The question is which of 9 crystals that contain ruthenium has a density of 18.0 g/cm³, within 0.3 g/cm³. We calculate the density with LDA in ABINIT, one candidate at a time.

The following table lists the mean atomic mass of each candidate, known before the search.

```
candidate                  mean atomic mass (u)
RuAs2 (Pnnm)                               83.6
RuB2 (Pmmn)                                40.9
BaRuO3 (cubic perovskite)                  57.3
NbRu (Cmmm)                                97.0
NbRu3 (P-6m2)                              99.0
Al2Ru (I4/mmm)                             51.7
TaRu (P4/mmm)                             141.0
IrRu (WC type)                            146.6
NbRu (CsCl type)                           97.0
```

Among crystals that contain ruthenium, a higher mean atomic mass has mostly gone together with a higher density in earlier results. That trend helps decide which candidate to try next.

Our first calculation was for Al2Ru. Its density is 6.4 g/cm³.

That is too low, so the next candidate should have a higher mean atomic mass. We chose IrRu, whose mean atomic mass is 146.6 u, and it gives 18.1 g/cm³.

This is within the tolerance, so this crystal is the one sought.